**Choosing from crystals that contain cadmium by effective electron mass**

The question is which of 10 crystals that contain cadmium has an effective electron mass of 0.122 mₑ, within 0.006 mₑ. The effective electron mass is calculated with PBEsol in VASP, one candidate at a time. Earlier calculations already give the minimum direct gap of every candidate. They are listed below.

| candidate | structure | minimum direct gap (eV) |
|---|---|---|
| Zn5CdSe2S4 | P3m1 | 1.33 |
| Zn3CdSiSnO8 | R3m | 1.04 |
| Y2CdS4 | spinel | 0.98 |
| Cd3HgS4 | P-4m2 | 0.56 |
| Cd8Se7S | Pm | 0.56 |
| RbCdBr3 | cubic perovskite | 1.22 |
| MgZnCd2Te4 | P222_1 | 1.15 |
| MgCd5Se4S2 | P3m1 | 0.76 |
| MgIn4CdO8 | F-43m | 1.45 |
| Cd5TeSeS3 | Imm2 | 0.44 |

Earlier results for crystals that contain cadmium point to a rule that holds for most of them: a larger minimum direct gap goes with a larger effective electron mass. The candidates were picked on that basis.

I started with Zn3CdSiSnO8. Its effective electron mass comes out as 0.223 mₑ. That is too high, so the next candidate has a smaller minimum direct gap: Cd5TeSeS3, at 0.44 eV. It gives 0.069 mₑ. Below the target. MgCd5Se4S2 has a larger minimum direct gap, 0.76 eV, and gives 0.097 mₑ. A straight line through the last two results puts the target at a minimum direct gap of about 1.05 eV. Of those left, Y2CdS4 comes nearest (0.98 eV), and it gives 0.219 mₑ. The search is finished without a match. Going by the results so far and the rule that guided the search, the minimum direct gap of the wanted crystal should lie between 0.76 eV and 0.98 eV, and none of the untried candidates lies in that range. The closest result was that of MgCd5Se4S2, at 0.097 mₑ. This took four runs in total.